I look among 13 crystals of space group P-3m1 for one with a maximum atomic spin moment of 0.82 μB, to within 0.04 μB. Each candidate is calculated in turn with PBE+D3(BJ) in VASP 6.6.1.

For each candidate the volume per atom is already known from earlier calculations, as follows.

| candidate | volume per atom (Å³) |
|---|---|
| VTeSe | 21.7 |
| V2Se2S | 22.7 |
| VSn2Se6 | 23.4 |
| Al2CuSnO6 | 11.1 |
| V2SeS3 | 17.1 |
| Re2TeSe2S | 19.8 |
| VWSe4 | 19.5 |
| LiV3Se6 | 17.7 |
| VSeS | 17.9 |
| Hf2VSnSe8 | 23.3 |
| VMoS4 | 16.9 |
| ZrVSe2S2 | 20.0 |
| VPt2Te2Se4 | 21.6 |

In earlier results for crystals of space group P-3m1, volumes per atom and maximum atomic spin moments mostly rise together, a larger volume per atom with a larger maximum atomic spin moment. That guides which candidate I try.

Run 1 is VPt2Te2Se4, giving 1.65 μB. Too high, so next a crystal with a smaller volume per atom: VMoS4, at 16.9 Å³. It gives 0.72 μB. Linear estimate: a volume per atom of about 17.4 Å³. Among the remaining crystals V2SeS3 comes closest at 17.1 Å³. It gives 0.77 μB. The result is too low. Next is LiV3Se6, with a volume per atom of 17.7 Å³, which is larger. It gives 0.65 μB. LiV3Se6 does not follow the guide: its result is further off. So volume per atom is not the only thing that matters, and I continue. Since the value is too low, I pick VWSe4, whose volume per atom is larger at 19.5 Å³. Result: 0.84 μB. This is the crystal I was looking for, and the search ends after five runs.